Problem: which of 13 crystals of space group R-3c has a mean nearest-neighbour distance of 2.25 Å, within 0.04 Å? The mean nearest-neighbour distance is calculated with MACE-MPA-0 in MACE, one candidate at a time.

Known in advance for every candidate: the mean atomic mass.

\begin{tabular}{lr}
\hline
candidate & mean atomic mass (u) \\
\hline
LiBiO3 & 53 \\
LaCoO3 & 49 \\
Mg4PdO6 & 27 \\
Al5Cu & 33 \\
LaVO3 & 48 \\
ZnCS3 & 35 \\
CdPbO3 & 74 \\
LaLuO3 & 72 \\
ZnCO3 & 25 \\
Cu5Mo & 69 \\
PrAlO3 & 43 \\
AlBO3 & 17 \\
CaCO3 & 20 \\
\hline
\end{tabular}

Among crystals of space group R-3c, a higher mean atomic mass has mostly gone with a larger mean nearest-neighbour distance in earlier results. The search uses this as a guide.

First candidate: Mg4PdO6, with 2.03 Å. The value is below the target. The next candidate, ZnCS3, has a higher mean atomic mass of 35 u and yields 1.87 Å. Contrary to the rule of thumb, ZnCS3 lies further from the target. Hence the mean atomic mass does not decide alone, and the search goes on. Since the value is below the target, we move to a higher mean atomic mass and take LaCoO3, whose mean atomic mass is 49 u. The result is 2.08 Å. The last result is too low, so the next candidate has a higher mean atomic mass: LiBiO3, with 53 u. It gives 1.97 Å. Against expectation, LiBiO3 moved the result away from the target. The mean atomic mass alone does not determine the outcome. The search goes on. Since the value is below the target, we move to a higher mean atomic mass and take LaLuO3, whose mean atomic mass is 72 u. The result is 2.22 Å. This is the crystal that was looked for. The search took five runs.